Question: at which biaxial strain in the (001) plane does the in-plane stress of MgZn2CdO4 (Amm2) reach 3.809 GPa, within 0.400 GPa? Calculations with PBE in Quantum ESPRESSO 7.5 answer it. The set of possible settings is fixed. It consists of -2.4, -1.2, +1.2 and +2.4 %.

The search begins at -2.4 %, with a result of -4.376 GPa. Because more stretching needs more tensile stress and the current value is too low, the next setting to try is +1.2 %. This yields 2.041 GPa.

The last two runs define a straight line. It hits the target near +2.2 %. The run at +2.4 %, the nearest setting, gives 3.988 GPa. The tolerance is met. The search stops here.